Tuning the film height of InTe (single layer) by biaxial strain in its plane

This section determines the biaxial strain in its plane for which the film height of InTe (single layer) is 5.519 Å within 0.004 Å. All runs use PBEsol in GPAW 26.7.0. Runs are available at 0, +0.5, +1 and +2 % and at no intermediate or further settings.

A first run at +1 % results in 5.499 Å.

Because the value is too low and one point does not give the direction, the next run is at +2 %. The result is 5.455 Å.

The straight line through the two most recent results crosses the target at about +0.55 %. At +0.5 %, the nearest setting available, the result is 5.521 Å.

At +0.5 %, the result of 5.521 Å meets the target of 5.519 Å. In total three runs were needed.

The runs described above are listed in the following table in order of execution.

| strain (%) | height (Å) |
|---|---|
| 1 | 5.499 |
| 2 | 5.455 |
| 0.5 | 5.521 |